## Which value of the strain along [001] under uniaxial stress gives TiVO4 (Pnc2) the wanted mean nearest-neighbour distance

We sought the strain along [001] under uniaxial stress at which the mean nearest-neighbour distance of TiVO4 (Pnc2) reaches 1.8963 Å, within 0.0005 Å. The mean nearest-neighbour distance was calculated with PET-OMat-S in UPET. Only -3, -2, -1 and 0 % are available as settings for the runs.

The first run, at -3 %, gives 1.8901 Å.
It is known that stretching a crystal usually moves its atoms apart. The result so far was too low, so the next setting was -1 %. This gave 1.8963 Å.
This is within the tolerance, and the search ends.